SiGe5 (P-3m1): setting the density by varying the biaxial strain in the (0001) plane

The question is at which biaxial strain in the (0001) plane the density of SiGe5 (P-3m1) reaches 4.95 g/cm³, within 0.01 g/cm³. This is answered by calculations with SCAN in GPAW. Calculations can be carried out at -3, -2, -1 and 0 % only.

The initial run was done at 0 % and yields 4.86 g/cm³. The value so far is too low. Since stretching a crystal usually lowers its density, the next run uses −2 %, which gives 5.04 g/cm³.

The linear estimate based on the last two points is about −1.0 %. Since −1 % is the nearest setting that can be used, it was run next and yields 4.95 g/cm³. With this, the tolerance is satisfied and the search was stopped.